# Searching crystals with the fluorite structure for a specified lattice parameter a

The aim is to identify, among 8 crystals with the fluorite structure, a crystal whose lattice parameter a is 5.976 Å within 0.070 Å. Candidates are calculated sequentially with PET-OMat-S, using UPET.

The following table lists the mean atomic mass, already known, for each candidate.

| candidate | mean atomic mass (u) |
|---|---|
| AuSn2 | 144.8 |
| CaF2 | 26.0 |
| CaCl2 | 37.0 |
| CaBr2 | 66.6 |
| IrMo2 | 128.0 |
| MnAl2 | 36.3 |
| SrI2 | 113.8 |
| MoO2 | 42.6 |

The selection relies on a trend seen in earlier results for crystals with the fluorite structure: a higher mean atomic mass mostly accompanies a larger lattice parameter a.

CaBr2 is calculated first. Its lattice parameter a is 7.179 Å. As the result lies above the target, CaF2 is chosen next for its lower mean atomic mass of 26.0 u. It yields 5.517 Å. From the last two results, a linear estimate locates the target at a mean atomic mass of about 37.2 u. CaCl2, at 37.0 u, is the closest candidate left and gives 6.746 Å. A straight line through the last two results places the target at a mean atomic mass of about 30.1 u. Of the remaining candidates, MnAl2 comes closest, at 36.3 u, and gives 5.914 Å. This meets the target within the tolerance, and the crystal sought is thus identified.